Among 9 crystals of space group P2/m, one is sought whose density equals 3.1 g/cm³ within 0.2 g/cm³. The candidates are calculated one after the other with PBEsol in VASP 6.6.1.

The following table gives the mean atomic mass of all candidates, as known beforehand.

\begin{tabular}{lr}
\hline
candidate & mean atomic mass (u) \\
\hline
ZrSi2GeO8 & 29.0 \\
HfTi2N3 & 52.7 \\
MgBe5B4O12 & 13.8 \\
NiPdRu2Si8 & 49.3 \\
AgAu2Pt & 174.2 \\
Ti6P5C & 37.8 \\
Al8CoNi4Pt & 50.3 \\
SrNb2C2 & 59.5 \\
AlCuSO & 34.6 \\
\hline
\end{tabular}

Earlier results for crystals of space group P2/m show that those with a higher mean atomic mass mostly have a higher density. This guides the choice of candidates.

For HfTi2N3, the first candidate, the calculation gives 8.7 g/cm³. Since the value is too high, a candidate with a lower mean atomic mass is chosen, namely MgBe5B4O12 (13.8 u). The calculation gives 3.1 g/cm³. The search is thus complete: this crystal meets the requirement within the tolerance.